Adjusting the share of S replaced by Te to reach a set bulk modulus in BaS (rock salt)

Using PET-OMAD-S in UPET 0.3.1, we determined the share of S replaced by Te required for the bulk modulus of BaS (rock salt) to equal 40.55 GPa within 0.70 GPa. Runs are available at 0, 25, 50 and 100 % and at no other settings.

The search started at 50 %, where the value obtained was 36.88 GPa.

The value is too low, and one point alone does not indicate the direction of the trend. A second run at 100 % gave 30.05 GPa.

A straight line through the last two points reaches the target at about 23 %. The nearest available setting is 25 %, which gave 40.87 GPa.

With this value inside the tolerance, the search was concluded.